The task is to find the strain along [100] under uniaxial stress at which the mean nearest-neighbour distance of TaVCN (Pmm2) reaches 2.146 Å, within 0.001 Å. r2SCAN calculations in VASP provide the answer. The setup permits calculations at -1.5, -0.75, 0, +0.75 and +1.5 % and at no other settings.

A first calculation at 0 % returns 2.151 Å.

The current result is too high, and stretching a crystal usually moves its atoms apart. The search therefore tries -0.75 % next and obtains 2.146 Å.

This is close enough to 2.146 Å to meet the tolerance, so no further runs follow.